The goal was to find, among 9 crystals that contain caesium, a crystal with a volume per atom of 45.350 Å³, give or take 0.900 Å³. Candidates were calculated one by one with PBE+D3(BJ) in CP2K. The table gives the mean atomic mass of each candidate, known in advance.

```json
[
  {"candidate": "Cs5RbF6 (P-3m1)", "mean atomic mass (u)": 72},
  {"candidate": "CsLaNF (R3m)", "mean atomic mass (u)": 76},
  {"candidate": "Cs3LiGe4 (Pnma)", "mean atomic mass (u)": 87},
  {"candidate": "Cs3KF4 (Pm-3m)", "mean atomic mass (u)": 64},
  {"candidate": "CsK3F4 (Pm-3m)", "mean atomic mass (u)": 41},
  {"candidate": "CsHgBr3 (cubic perovskite)", "mean atomic mass (u)": 115},
  {"candidate": "CsIF2 (R-3m)", "mean atomic mass (u)": 74},
  {"candidate": "Cs3Sb (Fm-3m)", "mean atomic mass (u)": 130},
  {"candidate": "CsRbI2 (P4/mmm)", "mean atomic mass (u)": 118}
]
```

The choice of candidates drew on a pattern seen earlier in crystals that contain caesium: where the mean atomic mass was higher, the volume per atom was mostly larger as well. The calculation for CsIF2, the first candidate, gave 27.793 Å³. Since the value was below the target, CsRbI2 was tried next, with a higher mean atomic mass of 118 u. The result was 45.557 Å³. This was the crystal in question, since its value lay within the tolerance of the target.